Calculations with SevenNet-l3i5 in SevenNet are used to find, among 12 crystals that contain carbon, a crystal whose maximum zone-centre phonon frequency without LO shift equals 861.5 cm⁻¹ to within 10.0 cm⁻¹. Only one candidate is calculated at a time. The mean nearest-neighbour distance of each candidate, known from earlier calculations, is listed in the following table.

| candidate | structure | mean nearest-neighbour distance (Å) |
|---|---|---|
| HfTaC2 | P4/mmm | 2.27 |
| Nb5C2N3 | R-3m | 2.21 |
| In2CO | R-3m | 2.38 |
| TiTaNbC3 | Imm2 | 2.21 |
| Ti2NbP2C | P3m1 | 2.34 |
| Zr6P5C | C2/m | 2.48 |
| Zr2Hf3C4N | R3m | 2.30 |
| In2CO | P3m1 | 2.19 |
| Au2BC2 | I4/mmm | 1.77 |
| Ta3AlC | Pm-3m | 2.31 |
| Ta2NbV2C5 | Immm | 2.18 |
| Si2Ge2PbC | Imm2 | 2.12 |

Candidates were chosen with reference to earlier results for crystals that contain carbon, which show that a larger mean nearest-neighbour distance mostly goes with a lower maximum zone-centre phonon frequency without LO shift. The first candidate is Ta3AlC, for which a maximum zone-centre phonon frequency without LO shift of 541.6 cm⁻¹ is obtained. As the value falls short of the target, a candidate with a smaller mean nearest-neighbour distance is chosen, namely Si2Ge2PbC (2.12 Å), which yields 866.0 cm⁻¹. This crystal is thus the one sought, and no further candidates were calculated. In total, two runs were made.